For GeSnO4 (Immm), we seek the share of Ge replaced by Si at which the formation energy comes to -1.6435 eV/atom within 0.0200 eV/atom, using PBE calculations in the unnamed plane-wave code. Calculations are available only at 0, 25, 50, 75 and 100 %, so the answer must be chosen from these settings.

At 0 %, the starting point, the result is -1.5547 eV/atom.

A value above the target at the extreme first setting leaves only the settings on one side. Of these, 25 % comes next and yields -1.6516 eV/atom.

With this result inside the tolerance, the search stops.